**Ta2Cd2O7 (Fd-3m): in-plane stress against biaxial strain in the (001) plane**

This run series determines the biaxial strain in the (001) plane at which the in-plane stress of Ta2Cd2O7 (Fd-3m) reaches -5.12 GPa, within 0.90 GPa. Each run is a PBEsol calculation in VASP 6.6.1. Only the settings -3, -1.5, +1.5 and +3 % are available for runs.

At -3 %, the first run gives -9.52 GPa. The value so far is too low. Since more stretching needs more tensile stress, the next setting is taken from the side this points to. That setting is -1.5 %. It gives -4.58 GPa. This value lies within the tolerance. The search is complete after two runs. Interpolation gives about -1.66 % as the setting for exactly -5.12 GPa.